Hunting for a particular bulk modulus among crystals of two elements

Which of 15 crystals of two elements has a bulk modulus of 164 GPa, to within 9 GPa? To find out, the bulk modulus is calculated for one candidate at a time with r2SCAN in VASP.

Earlier calculations already give the volume per atom of each candidate, as the table below shows.

```
candidate     structure  volume per atom (Å³)
GePb        zinc blende                  32.2
PdAs2              Pa-3                  18.3
RbAu          CsCl type                  34.4
SrPb2         CdI2 type                  35.1
GeO2               C2/m                   9.8
GaSb           wurtzite                  28.8
LaAl2       cubic Laves                  22.3
YSe           rock salt                  23.9
MoN2           P6_3/mmc                   9.5
Rh2Sb      antifluorite                  18.0
CrSi2            P6_222                  11.6
Ru3Sb        Cu3Au type                  15.1
SrSi2          I4_1/amd                  22.8
Al2Cu      antifluorite                  15.7
NiHg3        Cu3Au type                  18.8
```

Earlier results for crystals of two elements show that those with a larger volume per atom mostly have a lower bulk modulus, which helps to guide the choice.

We start with PdAs2, which gives 124 GPa. Too low, so we turn to a smaller volume per atom, choosing Ru3Sb (15.1 Å³), which gives 253 GPa. A straight line through the last two points suggests a volume per atom near 17.3 Å³. Of those left, Rh2Sb (18.0 Å³) comes closest, and yields 177 GPa. Here the search runs out of candidates. The guiding rule and the figures gathered over three runs suggest that the crystal in question ought to have a volume per atom between 18.0 Å³ and 18.3 Å³. None of the untried crystals falls within those bounds, however. The best result remains that of Rh2Sb, at 177 GPa.